## Finding the biaxial strain in the (001) plane that gives HfGe2 (Cmcm) a chosen volume per atom

We want to find the biaxial strain in the (001) plane at which the volume per atom of HfGe2 (Cmcm) comes to 17.60 Å³, to within 0.02 Å³, and use r2SCAN calculations in VASP for this purpose. It is worth keeping in mind that the runs are limited to a fixed set of settings, namely -1, -0.5, 0, +0.5 and +1 %.

Our first run is at +1 %. It gives 17.96 Å³. As stretching a crystal usually gives it more volume, and the present value is too high, the search moves towards +0.5 %. With this setting we obtain 17.83 Å³. From a straight line through the two latest points, the target should lie near -0.38 %. The closest setting available, -0.5 %, yields 17.59 Å³. This is within the tolerance of the target, so the search ends here.